## Target Young's modulus in crystals of four elements

The task is to identify which of 10 crystals of four elements has a Young's modulus within 5.00 GPa of 157.94 GPa, calculating the Young's modulus with MACE-MPA-0+D3(BJ) in MACE 0.3.16 for one candidate at a time.

The candidates and their mean nearest-neighbour distances, as obtained in earlier calculations, are as follows.

```json
[
  {"candidate": "Al4In2WO12", "structure": "P1", "mean nearest-neighbour distance (Å)": 1.90},
  {"candidate": "Ge2SnS4O2", "structure": "P1", "mean nearest-neighbour distance (Å)": 2.00},
  {"candidate": "ZnCdSiO4", "structure": "I2_12_12_1", "mean nearest-neighbour distance (Å)": 1.78},
  {"candidate": "GeSnSb4Te8", "structure": "Cm", "mean nearest-neighbour distance (Å)": 2.98},
  {"candidate": "Zn5CdSe2S4", "structure": "Cm", "mean nearest-neighbour distance (Å)": 2.37},
  {"candidate": "AgBiAsI", "structure": "R3m", "mean nearest-neighbour distance (Å)": 2.89},
  {"candidate": "Mo4Te2SeS5", "structure": "Cm", "mean nearest-neighbour distance (Å)": 2.47},
  {"candidate": "Ba2BiSbO6", "structure": "Fm-3m", "mean nearest-neighbour distance (Å)": 2.25},
  {"candidate": "Sc2InCu3O6", "structure": "C2/m", "mean nearest-neighbour distance (Å)": 1.91},
  {"candidate": "GaIn4Sb3As2", "structure": "Cm", "mean nearest-neighbour distance (Å)": 2.64}
]
```

Among crystals of four elements, a larger mean nearest-neighbour distance has mostly gone with a lower Young's modulus in earlier results, and the search uses this as a guide.

The search begins with Ge2SnS4O2, which gives 38.29 GPa.

Since the value is below the target, the next candidate has a smaller mean nearest-neighbour distance: Al4In2WO12 at 1.90 Å, giving 159.27 GPa.

The search therefore ends: this is the crystal sought.